**Minimum direct gap of CaF2 (fluorite) as a function of strain along [110] under uniaxial stress**

We search for the strain along [110] under uniaxial stress that brings the minimum direct gap of CaF2 (fluorite) to 8.236 eV ± 0.005 eV, using r2SCAN+D4 in the unnamed code. Calculations are available only at -2, -1, 0, +1 and +2 %.

The search begins at −1 %, with a result of 8.333 eV.

This is too high, and one run does not show which way to go. A second run at +1 % gives 8.285 eV.

A linear estimate from the last two points gives about +3.0 %. The closest setting available, +2 %, gives 8.239 eV.

With the result this close to 8.236 eV, within the tolerance, no further runs are needed. The search took three runs.

The table gives every run in the order of execution.

| strain (%) | minimum direct gap (eV) |
|---|---|
| −1 | 8.333 |
| 1 | 8.285 |
| 2 | 8.239 |